It is asked at which thickness of a hydrogen-capped film with (110) faces the electron affinity of SiC (zinc blende) reaches 2.35 eV, within 0.03 eV. The question is answered by calculations with r2SCAN+D3(BJ) in GPAW 26.7.0. Prior to these calculations, the structures had been relaxed with PBEsol. The settings open to calculation are restricted to 4.6, 6.2, 7.7 and 9.2 Å.

A first calculation is made at 7.7 Å, giving 2.87 eV.

The value obtained is too high. To establish which way to go, a further run is carried out at 9.2 Å, which yields 2.89 eV.

This step proved to be in the wrong direction. The next calculation, on the opposite side at 6.2 Å, gives 2.50 eV.

A further step in the same direction is needed, and the run at 4.6 Å gives 2.35 eV.

The tolerance is thereby met, and no further runs are needed.